We want to know at which pressure the change in volume per atom of CaIrS2O (Cmcm) comes to -8.693 %, allowing a deviation of 0.300 %. Calculations with r2SCAN in VASP 6.6.1 give the answer. The set of allowed settings is limited to 2.5, 5, 7.5 and 10 GPa.

The first run, at 2.5 GPa, gives -2.591 %. The first run used a setting at one end of the range, and its value came out too high. Only settings on one side remain, so the next run uses 7.5 GPa. It gives -6.783 %. A linear estimate from the last two runs puts the target near 9.8 GPa. The nearest setting we can use is 10 GPa. It gives -8.526 %. Since this is close enough to -8.693 %, the search is complete.